For WMoS4 (Pmma), the aim is a mean nearest-neighbour distance of 2.390 Å, within 0.001 Å, and the pressure needed for it is sought through calculations with PBE+D3(BJ) in the unnamed code. Runs could be performed at 0, 1, 2, 3 and 4 GPa and at no other settings.

The first run, at 3 GPa, gives 2.393 Å.

The value so far was too high. Since pressure usually brings the atoms closer together, the next run moved to 4 GPa, which gave 2.390 Å.

The result falls within the tolerance, which concluded the search.